### Matching a wanted volume per atom among crystals of space group P-43m

Among 10 crystals of space group P-43m, we look for one whose volume per atom is 33.564 Å³, give or take 0.800 Å³, using PBE+D3(BJ) in VASP 6.6.1 to calculate one candidate after another. The mean atomic masses of all candidates are known from the start:

```
candidate  mean atomic mass (u)
AlB3N4                    14.43
Ga4Sb3As                  89.89
In4Sb3As                 112.44
MgCd3O4                   53.19
AlGa3Sb4                  90.40
Mg3CdO4                   31.17
Al3GaSb4                  79.71
Ga4Sb3P                   84.39
Al4Sb3As                  68.52
InB3N4                    25.41
```

Earlier results for crystals of space group P-43m show that those with a higher mean atomic mass mostly have a larger volume per atom. This guides the choice of the next candidate.

The first candidate is AlGa3Sb4, with a volume per atom of 28.881 Å³.

The result lies below the target. We move to a crystal with a higher mean atomic mass, In4Sb3As (112.44 u), and get 33.365 Å³.

The value lies within the tolerance, which makes this crystal the answer to the search.